We search 10 crystals that contain phosphorus for a band gap of 1.58 eV, within 0.05 eV, calculating one candidate at a time with TPSS in VASP. The calculations use crystal structures that had already been relaxed with another method, PBEsol.

The mean atomic mass is already known for every candidate and is listed below:

```
candidate   structure  mean atomic mass (u)
Ga2InP3          P3m1                 57.86
TaNb3As2P2         Cm                 83.93
BP           wurtzite                 20.89
Al3SbAsP         Imm2                 51.43
MoP            P4/nmm                 63.46
Ga4As3P          Pmm2                 66.83
Cd3Cu3P4        P-43m                 65.18
SrRh2P2        I4/mmm                 71.08
Al3Ga2InP6         Pm                 43.42
Al4As3P          Pmm2                 45.46
```

Within crystals that contain phosphorus, those with a higher mean atomic mass have in earlier results mostly shown a smaller band gap, so the mean atomic mass serves as a guide when choosing among the candidates.

1. Ga2InP3 is calculated first, and its band gap is 0.90 eV.
2. The result is too low, so we pick Al3Ga2InP6, which has a lower mean atomic mass of 43.42 u. Its calculation gives 1.57 eV.

The search is thus finished after two runs, since this crystal is the one we set out to find.